The mean nearest-neighbour distance of GeS (Pnma) is to reach 2.450 Å, within 0.001 Å, by a suitable choice of biaxial strain in the (100) plane. Calculations with rev-vdW-DF2 in VASP find it. The search is restricted to 0, +1.2, +2.4 and +3.6 %, since no other settings can be run.

Run 1, at 0 %, gives 2.458 Å.
Too high already at the end setting: this leaves only the settings on one side. Trying +1.2 % next gives 2.455 Å.
By a straight line through the last two runs, the target lies at about +3.2 %. Running +3.6 %, the closest available, yields 2.449 Å.
The result meets the target 2.450 Å within the tolerance, so no further run is needed.